We look for a crystal among 11 crystals of three elements whose minimum direct gap is 4.3 eV, to within 0.1 eV. Each candidate is calculated in turn with r2SCAN, using GPAW 26.7.0. The geometries were taken from an earlier relaxation with PBE.

To guide the choice, the table below gives the known mean atomic mass of every candidate.

| candidate | mean atomic mass (u) |
|---|---|
| In2SeS (Pmn2_1) | 85.2 |
| ZnCdSe2 (P3m1) | 83.9 |
| In2Pb2O5 (Ima2) | 80.4 |
| Al3AsP2 (Pmm2) | 36.3 |
| SnSiO4 (F-43m) | 35.1 |
| GaAl3N4 (P-43m) | 25.8 |
| Si3GeO8 (Cmmm) | 23.7 |
| In2AsP (R3m) | 83.9 |
| LaScO3 (P3m1) | 46.4 |
| MgZnS2 (R-3m) | 38.5 |
| GaInS3 (Cm) | 56.1 |

Among crystals of three elements, a higher mean atomic mass has mostly gone together with a smaller minimum direct gap in earlier results. The search uses this as a guide.

1. A first calculation, for MgZnS2, yields 2.0 eV.
2. To bring the value up, we go to a lower mean atomic mass. The candidate GaAl3N4, at 25.8 u, gives 4.0 eV.
3. Following a straight line through the last two results, the target should lie near a mean atomic mass of 23.9 u. The closest remaining candidate, Si3GeO8 at 23.7 u, gives 4.3 eV.

The search is complete after three runs, with this crystal as the result.